This search concerns Ga4InSb3As2 (R3m): which biaxial strain in the (0001) plane gives a mean nearest-neighbour distance of 2.559 Å, within 0.001 Å? Each run is a PBEsol calculation in VASP 6.6.1. We can only run the calculations at 0, +1, +2 and +3 %.

Run one is at +2 %. It gives 2.568 Å. So far the result is too high. We know that stretching a crystal usually moves its atoms apart, so the next run uses 0 %. It gives 2.549 Å.

From the last two runs, a linear estimate points to +1.1 %. Rounding to the nearest available setting, we run at +1 % and obtain 2.560 Å. That is within the tolerance, and the search ends after three runs.